Locating a target minimum direct gap within a set of crystals of three elements

Among 13 crystals of three elements, we searched for one with a minimum direct gap of 0.67 eV, within 0.10 eV, calculating one candidate at a time with FLEUR at the PBEsol level. Prior to these calculations, all structures were relaxed with r2SCAN.

The previously known mean atomic masses of the candidates are collected in the following table.

```
candidate	structure	mean atomic mass (u)
PbTiO3	cubic perovskite	60.61
ZnCd3Te4	Cm	114.13
YGaN2	P-4m2	46.66
CsMgI3	P6_3/mmc	107.58
ZrSO	P4/nmm	46.43
ZrZnO3	R-3	40.92
Ag3SBr	R32	87.11
GaBN2	P-4m2	27.14
Li2PtH6	Fm-3m	23.89
Mg4CBr4	I4/mmm	47.65
Rb3ScCl6	Fm-3m	51.41
LiSnN	P6_3mc	46.55
YOF	P4/nmm	41.30
```

In earlier results for crystals of three elements, crystals with a higher mean atomic mass mostly had a smaller minimum direct gap, which guides the selection here.

We began with LiSnN, whose minimum direct gap comes out as 1.79 eV.

The value lies above the target, and the next candidate, Rb3ScCl6, has a higher mean atomic mass of 51.41 u. It yields 4.08 eV.

Contrary to the rule of thumb, the result for Rb3ScCl6 moved away from the target, which shows that the mean atomic mass alone does not determine the outcome. As the result is too high, ZnCd3Te4 was taken next because of its higher mean atomic mass, 114.13 u, and it gives 0.61 eV.

The search therefore ends with this crystal, which is the one that was sought.